## Search among crystals that contain gallium for a target longitudinal speed of sound

Target: longitudinal speed of sound of 7.18 km/s (tolerance 0.10 km/s). Candidates: 13 crystals that contain gallium. Method: PET-OMAD-S, UPET, one candidate per run.

Mean atomic mass of the candidates, known in advance:

```
candidate          mean atomic mass (u)
AlGa4InN6 (P3m1)                  42.06
Ga2In3As5 (Cm)                    85.85
GaSb (wurtzite)                   95.74
Ga3InAsN3 (P3m1)                  55.12
Ga2In5Sb7 (R3m)                  111.85
AlGaInN3 (P3m1)                   42.26
AlGaO3 (R3c)                      28.94
Ga2CuPSe2 (I-4m2)                 65.32
Ga2SbAs (P-4m2)                   84.03
Ga2O3 (R-3c)                      37.49
BaGaSnH (P3m1)                    81.69
Ga3CdPt2 (Pn-3m)                 118.62
Ga4PN3 (P-43m)                    43.99
```

Among crystals that contain gallium, a higher mean atomic mass has mostly gone with a lower longitudinal speed of sound in earlier results, and the search uses this.

1. BaGaSnH is calculated first. Result: 3.56 km/s.
2. This is too low, so a crystal with a lower mean atomic mass is next: AlGaO3, with 28.94 u. It gives 8.57 km/s.
3. A straight line through the last two results puts the target at a mean atomic mass of about 43.58 u. Of the candidates left, Ga4PN3 comes nearest, at 43.99 u, and it gives 6.70 km/s.
4. Fitting a straight line to the last two points gives a mean atomic mass of about 40.13 u. AlGa4InN6, at 42.06 u, is the nearest match left. It yields 7.01 km/s.
5. The value is too low. Ga2O3, whose mean atomic mass is lower at 37.49 u, is calculated next and gives 7.23 km/s.

This crystal is the one that was looked for.